Selecting among crystals of space group Pmm2 that contain germanium by longitudinal speed of sound

We screened 10 crystals of space group Pmm2 that contain germanium for a longitudinal speed of sound of 4.837 km/s, within 0.100 km/s, by calculating one candidate at a time with PBEsol in VASP. The mean atomic mass, already known for every candidate, is listed in the following table.

| candidate | mean atomic mass (u) |
|---|---|
| SiGe2Sn | 73.01 |
| NiPtSiGe | 88.62 |
| Si7Ge | 33.65 |
| NiPdSiGe | 66.46 |
| Si11Ge | 31.80 |
| Ta2SiGe | 115.65 |
| NiIrSiGe | 87.91 |
| SiGe2Pb | 95.14 |
| Ni2SiGe | 54.53 |
| TiVGe2 | 61.02 |

For crystals of space group Pmm2 that contain germanium, earlier results indicated that the longitudinal speed of sound was mostly lower when the mean atomic mass was higher. The choice of candidates followed this trend. For Si11Ge, calculated first, the longitudinal speed of sound came out as 8.151 km/s. Since the value exceeded the target, the next candidate was chosen with a higher mean atomic mass. The calculation for SiGe2Pb (95.14 u) yielded 4.024 km/s. From a straight line through the two latest results, the target was expected near a mean atomic mass of 82.66 u. We therefore calculated NiIrSiGe, with 87.91 u, and obtained 5.308 km/s. The last two results, joined by a straight line, pointed to a mean atomic mass of about 90.56 u. Among those left, NiPtSiGe was closest at 88.62 u, and it gave 4.822 km/s. This value fell within the tolerance, so the crystal was accepted and the search was concluded.